The task is to find the strain along [0001] under uniaxial stress at which Ga3InSe3S (P3m1) has a volume per atom of 24.180 Å³, within 0.010 Å³. I use LDA in VASP for the calculations. Runs are available at 0, +0.5, +1 and +1.5 % and at no other setting.

My first run, at +0.5 %, gives 23.977 Å³. The current result is too low. I use the fact that stretching a crystal usually gives it more volume to choose the side, and run +1.5 %. The result is 24.176 Å³. That is within the tolerance, which ends the search.